Searching among crystals that contain gallium for a given effective hole mass

Using SG4 in VASP 6.6.1, we calculate the effective hole mass of one candidate after another from 8 crystals that contain gallium until one comes within 0.03 mₑ of 0.92 mₑ.

Earlier calculations give the band gap for every candidate, as set out in the following table.

| candidate | structure | band gap (eV) |
|---|---|---|
| Mg2AlGa3O8 | R-3m | 3.48 |
| Zn2GaAgTe4 | I-42m | 0.79 |
| Al4GaSb2As3 | I-4m2 | 0.58 |
| Al4GaAs3P2 | I-4m2 | 1.26 |
| Ga2TeSeS | Cc | 1.70 |
| Ga3CuP2S2 | P-4m2 | 0.75 |
| Ga3CuP2Se2 | P-4m2 | 0.50 |
| Ba2GaIn3O8 | P3 | 1.65 |

Earlier results for crystals that contain gallium show that those with a larger band gap mostly have a larger effective hole mass. This guides the choice of the next candidate.

1. Starting with Zn2GaAgTe4, we obtain an effective hole mass of 0.18 mₑ.
2. The result is below the target. We therefore move to a larger band gap and take Ba2GaIn3O8 (1.65 eV), which gives 0.90 mₑ.

The result fits the target, so this is the crystal in question. In all, two runs were made.